### Search among films that contain phosphorus for a given electron affinity

Among 10 films that contain phosphorus, a crystal with an electron affinity of 3.4 eV is sought, within a tolerance of 0.1 eV. Each candidate is calculated in turn, with RPBE in SIESTA. The crystal structures were relaxed beforehand with PBE. The table below lists the band gap of the candidates, taken from previous calculations.

```
candidate         crystal structure    film  band gap (eV)
Al5As4P(100)                   Imm2   8.0 Å          1.301
La2ZnP2Te(11-20)              P-6m2   6.9 Å          0.777
AlGaPN(11-20)                  P3m1   5.3 Å          1.138
In5As2P2N(11-20)                R3m   8.3 Å          0.858
GaAlP2(11-20)                   R3m   7.8 Å          1.421
Ga2In3As2P3(100)               Imm2   8.3 Å          1.247
Ga2AsP(11-20)                   R3m   8.0 Å          1.287
AlGa4P5(100)                  I-4m2   3.9 Å          2.059
In5AsP4(100)                   Imm2   6.4 Å          0.755
BP(10-10)                  wurtzite  16.6 Å          0.550
```

Previous results for films that contain phosphorus point to an opposing tendency, namely that a larger band gap mostly accompanies a smaller electron affinity. This informs the choice. Starting with BP(10-10), the result was 4.3 eV. The value lies above the target. The next calculation was for GaAlP2(11-20), which has a larger band gap (1.421 eV), and the result was 4.0 eV. Too high. Following the rule of thumb, AlGa4P5(100) was chosen next for its larger band gap of 2.059 eV, and it gave 3.4 eV. The result matches the target of 3.4 eV, so this is the crystal that was looked for. The search took three runs.